The question is which of 9 crystals of four elements has a transverse speed of sound of 2.44 km/s, within 0.08 km/s. We calculate the transverse speed of sound for one candidate at a time, with PBEsol in VASP 6.6.1. Previous calculations provide the volume per atom of all candidates, and we summarise them in the table that follows.

| candidate | volume per atom (Å³) |
|---|---|
| In2Cu3RhO6 (C2/m) | 13.0 |
| AlGaAsP (I2_12_12_1) | 21.5 |
| Al2In2SbAs3 (Amm2) | 26.9 |
| K2Mg2SbP (P4mm) | 27.9 |
| GaB2PN2 (I-4m2) | 9.5 |
| Al2InAsP2 (Imm2) | 22.8 |
| MnCdCoSi (P4mm) | 12.9 |
| Sr2ZrTiO6 (Fm-3m) | 12.9 |
| Ag2AsPN4 (I-4) | 11.8 |

The choice is guided by earlier results for crystals of four elements. In those, crystals with a larger volume per atom mostly show a lower transverse speed of sound. For Ag2AsPN4, the first candidate, the transverse speed of sound is 3.01 km/s. That is too high, so a crystal with a larger volume per atom is next: In2Cu3RhO6, with a volume per atom of 13.0 Å³. It gives 2.43 km/s. Hence this crystal is the one we set out to find, and the search ends.